# Screening films that contain mercury for a target electron affinity

Among 11 films that contain mercury, which one has an electron affinity equal to 3.913 eV, to within 0.050 eV? We answer this by calculating the electron affinity of candidates in turn, using r2SCAN in the unnamed code. From earlier calculations, the mean nearest-neighbour distance of each candidate is already known, as listed below.

| candidate | crystal structure | film | mean nearest-neighbour distance (Å) |
|---|---|---|---|
| AlAgHg2S4(100) | I-42m | 11.5 Å | 2.3286 |
| Mg2ZnHgO4(010) | Amm2 | 15.9 Å | 1.9722 |
| Cd4HgTe4Se(100) | Imm2 | 6.8 Å | 2.7289 |
| MgHgTe2(110) | I-42d | 13.7 Å | 2.7747 |
| Cd2Hg2Te3Se(11-20) | R3m | 4.6 Å | 2.7000 |
| BeCdHgSe3(11-20) | P3m1 | 8.1 Å | 2.4071 |
| Zn3Hg2SeS4(11-20) | R3m | 7.9 Å | 2.3568 |
| Ag2HgSiTe4(100) | I-42m | 12.6 Å | 2.6057 |
| HgSO4(100) | Pmn2_1 | 16.4 Å | 1.6099 |
| Cd2HgSeS2(010) | Cm | 8.3 Å | 2.5082 |
| Zn2CdHg2Te5(010) | Imm2 | 8.9 Å | 2.6957 |

For films that contain mercury, earlier results indicate that the electron affinity is mostly smaller where the mean nearest-neighbour distance is larger. We let this steer the search.

Starting with Zn3Hg2SeS4(11-20), the calculation gives 4.324 eV. Too high, so a larger mean nearest-neighbour distance is wanted. We take Cd2HgSeS2(010) (2.5082 Å), which yields 4.447 eV. With Cd2HgSeS2(010) the value has moved the wrong way, which shows that the mean nearest-neighbour distance is not the only factor. We carry on with the search. To bring the value down, we move to MgHgTe2(110), whose mean nearest-neighbour distance of 2.7747 Å is larger. Its result is 3.947 eV. With this result we have found the crystal sought, and the search ends.